### Search over strain along [111] under uniaxial stress for a target Fermi velocity in AlIr (CsCl type)

Sought here is the strain along [111] under uniaxial stress at which AlIr (CsCl type) attains a Fermi velocity of 4.878 ×10⁵ m/s, within 0.007 ×10⁵ m/s, as calculated with PBE in CP2K 2026.2. With LDA, the crystal structures had been relaxed prior to the calculations reported here. Only the following settings are available for the runs: -3, -2, -1 and 0 %.

At 0 %, the first run gives 4.796 ×10⁵ m/s.

Because the opening run already used the outermost setting and came out too low, the search could move in one direction only. The next run used −1 %, with the result 4.828 ×10⁵ m/s.

A straight line through the last two runs reaches the target at about −2.6 %. The nearest available setting is −3 %, which gives 4.932 ×10⁵ m/s.

The last two runs, joined by a straight line, point to about −2.0 %. Taking the nearest setting, −2 %, gives 4.875 ×10⁵ m/s.

This lies within the tolerance, and the search ends here.

The table below gives every run in the order of execution.

| strain (%) | mean Fermi velocity (×10⁵ m/s) |
|---|---|
| 0 | 4.796 |
| −1 | 4.828 |
| −3 | 4.932 |
| −2 | 4.875 |